**Density of BaLiLaTeO6 (F-43m) as a function of pressure**

Calculations with r2SCAN in the unnamed code were used to find the pressure giving BaLiLaTeO6 (F-43m) a density of 6.672 g/cm³, within 0.040 g/cm³. The set of settings was fixed in advance at 0, 4, 8 and 16 GPa, so runs could be made at these values only.

The run at 16 GPa came first and gave 7.312 g/cm³.

So far the value had been too high. It is known that pressure raises the density. On that basis 4 GPa was chosen next, and it gave 6.785 g/cm³.

The last two runs, joined by a straight line, met the target near 1.4 GPa. The next run used 0 GPa, as near as was available, and gave 6.574 g/cm³.

The search stopped here with no setting inside the tolerance. The target, 6.672 g/cm³, lay between the results of the adjacent settings 0 GPa and 4 GPa, and neither was within the tolerance. Of the two, 0 GPa was closer, with 6.574 g/cm³. A straight line between the results met the target at about 1.9 GPa.

A record of all runs, in the order in which they were performed, is given below.

```
pressure (GPa)  density (g/cm³)
16                        7.312
4                         6.785
0                         6.574
```